Finding the share of Ge replaced by Si that gives GeP (single layer) the wanted mean nearest-neighbour distance

What we want is the share of Ge replaced by Si at which GeP (single layer) has a mean nearest-neighbour distance of 2.294 Å, give or take 0.009 Å. To find it, we run r2SCAN calculations in VASP. The runs available to us cover 0, 16.7, 66.7, 83.3 and 100 %, and nothing in between.

The first run, at 16.7 %, gives 2.319 Å. The result is too high. To find out which way to go, we need a second point, taken at 0 %, and it comes out at 2.339 Å. Going that way made it worse, so we switch to 66.7 %, on the other side, and get 2.273 Å. Neither 16.7 % nor 66.7 % gets within the tolerance, even though 2.294 Å lies between their results and they are neighbouring settings. So no setting fits. 66.7 % is the nearer one at 2.273 Å, and a straight-line estimate gives about 44 %.